### CoNiPt2 (Pmmm): biaxial strain in the (001) plane needed for a given Fermi velocity

Goal: find the biaxial strain in the (001) plane at which the Fermi velocity of CoNiPt2 (Pmmm) reaches 3.051 ×10⁵ m/s, within 0.007 ×10⁵ m/s. Calculated with PBEsol in GPAW. Settings are limited to -4.5, -3, -1.5 and 0 %. Other values cannot be run.

Started at -1.5 %. Result: 3.170 ×10⁵ m/s.

Value too high so far. Direction unknown, so tried -4.5 %. Got 3.050 ×10⁵ m/s.

The result is within the tolerance. The search is finished after two runs.

Interpolated: 3.051 ×10⁵ m/s exactly at about -4.47 %.